**Finding the strain along [110] under uniaxial stress at which NaGe5 (P-42_1m) reaches a target volume per atom**

At which strain along [110] under uniaxial stress does the volume per atom of NaGe5 (P-42_1m) reach 20.440 Å³, within 0.030 Å³? We answer this with r2SCAN calculations in VASP. Only a fixed set of settings can be used. These are -2, -1, 0, +1 and +2 %.

The first setting is -1 %. It gives 20.505 Å³.

With the value too high, and knowing that stretching a crystal usually gives it more volume, we choose -2 %. This run gives 20.364 Å³.

The search ends without a match. The settings -2 % and -1 % are next to each other, and 20.440 Å³ lies between their results. Both miss the tolerance. -1 % comes closest, at 20.505 Å³. Linear interpolation between the two gives about -1.5 %.